Our candidates are 9 crystals that contain niobium. The goal is a net spin moment per atom of 0.33 μB, within 0.02 μB. Each calculation uses LAK in VASP 6.6.1 and covers one crystal. The structures used here come from an earlier relaxation with r2SCAN. First, the density of states near the Fermi level of every candidate. Earlier calculations give these values:

\begin{tabular}{lrr}
\hline
candidate & structure & DOS within 0.2 eV of the Fermi level (states/eV per atom) \\
\hline
Sr2NbFeO6 & P4/mmm & 0.1 \\
TiNbO4 & I-4m2 & 0.4 \\
Sr2NbRuO6 & P4/mmm & 0.2 \\
NbVO4 & Cmmm & 0.2 \\
Ba2NbFeO6 & P4/mmm & 0.1 \\
Ba2NbRuO6 & P4/mmm & 0.2 \\
Ba2NbRuO6 & Fm-3m & 0.3 \\
Ta2Nb2CrN5 & P-6m2 & 0.2 \\
NbVO4 & I-4m2 & 0.2 \\
\hline
\end{tabular}

We can lean on earlier results for crystals that contain niobium. In those, crystals with a higher density of states near the Fermi level mostly had a smaller net spin moment per atom. The choice follows this trend.

We begin with Sr2NbFeO6 and get 0.49 μB. Too high. The next candidate should have a higher density of states near the Fermi level. We choose NbVO4 (Cmmm), whose density of states near the Fermi level is 0.2 states/eV per atom, and get 0.33 μB. So the search ends here, after two runs. This is the crystal we wanted.